Ge (diamond): biaxial strain in the (110) plane required for a given maximum zone-centre phonon frequency without LO shift

Calculations with PBE in VASP were used to find at which biaxial strain in the (110) plane the maximum zone-centre phonon frequency without LO shift of Ge (diamond) came to 265.2 cm⁻¹, within 1.0 cm⁻¹. Only the settings -1.5, 0, +1.5 and +3 % were open to calculation.

At 0 %, the starting point, the result was 277.7 cm⁻¹. The value lay above the target. Since a single run gave no direction, a second was made at +3 %, giving 260.7 cm⁻¹. Next came +1.5 %, between 0 % and +3 %, whose results lay on either side of the target. It gave 265.3 cm⁻¹. This was within the tolerance, and the search ended.